**Tuning the volume per atom of Hf2Ta3NbC6 (Pm) by biaxial strain in the (001) plane**

For Hf2Ta3NbC6 (Pm), we seek the biaxial strain in the (001) plane giving a volume per atom of 11.027 Å³, with a tolerance of 0.020 Å³, from PBEsol calculations carried out in the unnamed plane-wave code. Calculations are available only at -3, -2, -1 and 0 %.

A first run at −1 % returns 11.187 Å³. The value so far is too high. Since stretching a crystal usually gives it more volume, the next run used −3 %, which gave 10.895 Å³. From the last two runs, a linear estimate puts the target at about −2.1 %. The closest available setting is −2 %, which gives 11.039 Å³. This value falls within the tolerance, and no further runs are needed.